This entry tracks the search for the biaxial strain in the (001) plane that brings the density of HfTiPb2O6 (P4mm) to 9.276 g/cm³, within 0.008 g/cm³, using PBEsol calculations in CP2K 2026.2. Keep in mind that results exist only at -2, -1, 0, +1 and +2 %.

The search begins at 0 %, with a result of 9.191 g/cm³.

So far the result is too low. We know that stretching a crystal usually lowers its density, so the search moves to -2 %. That run gives 9.272 g/cm³.

This lands within the tolerance around the target of 9.276 g/cm³, so no further runs are needed.